Which of 9 crystals of three elements has a band gap of 1.76 eV, within 0.20 eV? We calculate the band gap with HSEsol in VASP 6.6.1, one candidate at a time. The atomic positions and cells were first relaxed with PBEsol.

We already have the mean atomic mass for all candidates. They are listed here.

```
candidate         structure  mean atomic mass (u)
LiMnF3     cubic perovskite                  23.8
ScHF2                P4/mmm                  21.0
Ca3BiAs               Pm-3m                  80.8
TaNbP2                   Pc                  84.0
Ga3Sb2As               Imm2                  87.9
Si3Ge4Sn              P-4m2                  61.7
Mg2SO                P4/mmm                  24.2
AlBN2                 P-4m2                  16.5
Pb2SeS               P4/mmm                 131.4
```

Earlier results for crystals of three elements show that a higher mean atomic mass mostly goes with a smaller band gap. This guides the choice. For ScHF2, the first candidate, the band gap is 4.70 eV. The result is above the target. Next: a crystal with a higher mean atomic mass, namely TaNbP2 (84.0 u). Result: 0.00 eV. From a straight line through the two most recent points, a mean atomic mass of about 60.4 u is expected to meet the target. Among those left, Si3Ge4Sn (61.7 u) is nearest, and its result is 0.73 eV. A straight line through the last two results puts the target at a mean atomic mass of about 30.2 u. Of the remaining candidates, Mg2SO comes nearest (24.2 u). It gives 4.46 eV. Result: no match. By the search rule and the data so far, the mean atomic mass should lie between 24.2 u and 61.7 u. The remaining candidates all fall outside this range. Closest result: Si3Ge4Sn, with 0.73 eV.